To find which of 11 crystals of space group P-3m1 has a minimum optical phonon frequency of 78.15 cm⁻¹ within 5.00 cm⁻¹, I calculated the minimum optical phonon frequency for one candidate at a time with PBEsol in SIESTA.

Here are the mean nearest-neighbour distances of the candidates, taken from calculations done before:

| candidate | mean nearest-neighbour distance (Å) |
|---|---|
| Zr2NbO6 | 2.17 |
| Mg3P2 | 2.60 |
| YSc2N3 | 2.29 |
| NbMoN2 | 2.18 |
| BaMg2P2 | 2.76 |
| Ba2MgS3 | 2.95 |
| AlAgTe2 | 2.87 |
| Sr2CaSe3 | 3.03 |
| Au3Pd4Sn2 | 2.67 |
| CoCu5Sn6 | 2.57 |
| BaZn2P2 | 2.61 |

Among crystals of space group P-3m1, a larger mean nearest-neighbour distance has mostly gone together with a lower minimum optical phonon frequency in earlier results, and we can use that to pick candidates.

1. First up is Mg3P2, with a minimum optical phonon frequency of 171.59 cm⁻¹.
2. Too high. A larger mean nearest-neighbour distance should help, so Sr2CaSe3 is next, with a mean nearest-neighbour distance of 3.03 Å, and it gives 81.39 cm⁻¹.

Sr2CaSe3 gives 81.39 cm⁻¹, which meets the target of 78.15 cm⁻¹, in two runs.